### Setting the density of LiCdAu2Pt4 (Pmmm) by adjusting the biaxial strain in the (001) plane

At which biaxial strain in the (001) plane does LiCdAu2Pt4 (Pmmm) attain a density of 17.39 g/cm³ within 0.02 g/cm³? I address this question with LDA in VASP. Calculations were feasible at -1.2, 0, +1.2 and +2.4 % and at no other setting.

My first run, at -1.2 %, gives 17.64 g/cm³.

At this point my result was too high. It is known that stretching a crystal usually lowers its density, so the next setting I chose was 0 %, and it yielded 17.51 g/cm³.

Drawing a straight line through the two most recent results, I place the target at about +1.1 %. The calculation at +1.2 %, the closest setting available, yields 17.39 g/cm³.

This is close enough to 17.39 g/cm³ to meet the tolerance, and I stopped there.

Below, the runs appear in the order of their execution.

| strain (%) | density (g/cm³) |
|---|---|
| -1.2 | 17.64 |
| 0 | 17.51 |
| 1.2 | 17.39 |